To find a crystal among 16 films with (100) faces with an electron affinity of 4.589 eV (within 0.200 eV), candidates were calculated one after another at the PBE level using Quantum ESPRESSO. The band gap of each candidate is known from earlier calculations and is listed in the following table.

| candidate | crystal structure | film | band gap (eV) |
|---|---|---|---|
| Zn4CdSe5(100) | I-4m2 | 8.2 Å | 1.606 |
| SnSiO4(100) | P-42_1m | 9.1 Å | 1.844 |
| Zn3Cd2TeSe4(100) | Imm2 | 8.5 Å | 1.410 |
| SnO2(100) | Pbcn | 4.8 Å | 1.350 |
| Cs2S3(100) | Cmc2_1 | 7.8 Å | 1.704 |
| Cd3Hg2Te4Se(100) | I-4m2 | 7.0 Å | 0.969 |
| In5AsP4(100) | Imm2 | 6.4 Å | 0.691 |
| Zn4CdTe5(100) | I-4m2 | 4.4 Å | 2.089 |
| CsPbBr3(100) | I4/mcm | 4.2 Å | 1.937 |
| LiP5(100) | Pna2_1 | 5.2 Å | 0.667 |
| TlBiSeS(100) | C2/m | 7.5 Å | 0.938 |
| GaIn2As2P(100) | I-4m2 | 6.3 Å | 0.469 |
| LiNiO2(100) | C2/m | 4.8 Å | 0.270 |
| Li4AgCl5(100) | I4/mmm | 3.7 Å | 3.309 |
| Na4ZrCO6(100) | C2 | 4.7 Å | 2.422 |
| Ag2IBr(100) | P4/nmm | 6.4 Å | 0.513 |

Among films with (100) faces, a larger band gap has mostly gone with a smaller electron affinity in earlier results, and the choice of candidates is guided by this.

A first calculation for Na4ZrCO6(100) gives 1.712 eV. The value lies below the target, and the next candidate, GaIn2As2P(100), has a smaller band gap of 0.469 eV. It yields 4.492 eV. With this result, the search has found the crystal it was looking for, after two runs.